The 14 candidates are films that contain gallium, and the aim is an ionisation energy of 5.615 eV within 0.040 eV. Calculations use PBE in VASP, one candidate per run.

Values of band gap from earlier calculations are given for each candidate in the table below.

<table>
<tr><th>candidate</th><th>crystal structure</th><th>film</th><th>band gap (eV)</th></tr>
<tr><td>Ga4BiSbP2(11-20)</td><td>–</td><td>8 Å, Bi at the surface</td><td>0.98</td></tr>
<tr><td>AlGaBiAs(11-20)</td><td>R3m</td><td>4.3 Å</td><td>1.31</td></tr>
<tr><td>Ga4InSb2As3(010)</td><td>Imm2</td><td>8.5 Å</td><td>0.36</td></tr>
<tr><td>Ga2InP3(110)</td><td>Cmc2_1</td><td>3.9 Å</td><td>2.12</td></tr>
<tr><td>GaIn3Sb4(010)</td><td>Cm</td><td>11.5 Å</td><td>0.49</td></tr>
<tr><td>GaInN2(010)</td><td>Pmc2_1</td><td>5.9 Å</td><td>0.86</td></tr>
<tr><td>AlGaInN3(11-20)</td><td>P3m1</td><td>9.9 Å</td><td>0.95</td></tr>
<tr><td>Ga3In2P5(010)</td><td>Cm</td><td>8.0 Å</td><td>1.34</td></tr>
<tr><td>Ga4InAs5(11-20)</td><td>R3m</td><td>4.1 Å</td><td>1.51</td></tr>
<tr><td>GaInSb2(11-20)</td><td>P3m1</td><td>9.1 Å</td><td>0.93</td></tr>
<tr><td>GaIn2As3(100)</td><td>Imm2</td><td>4.3 Å</td><td>1.48</td></tr>
<tr><td>GaCuTe2(110)</td><td>I-42d</td><td>6.5 Å</td><td>0.52</td></tr>
<tr><td>CsGaS2(100)</td><td>C2/c</td><td>10.7 Å</td><td>2.51</td></tr>
<tr><td>AlGa2As2P(11-20)</td><td>P3m1</td><td>4.0 Å</td><td>1.82</td></tr>
</table>

Earlier results for films that contain gallium show that those with a larger band gap mostly have a higher ionisation energy. This was used to guide the choice.

The first candidate is GaInN2(010), with an ionisation energy of 5.146 eV.

Since the last value falls short of the target, a candidate with a larger band gap is chosen. AlGa2As2P(11-20) (1.82 eV) gives 5.473 eV.

Linear estimate: a band gap of about 2.24 eV. Nearest remaining candidate: Ga2InP3(110), at 2.12 eV. Result: 5.643 eV.

The crystal sought has been found.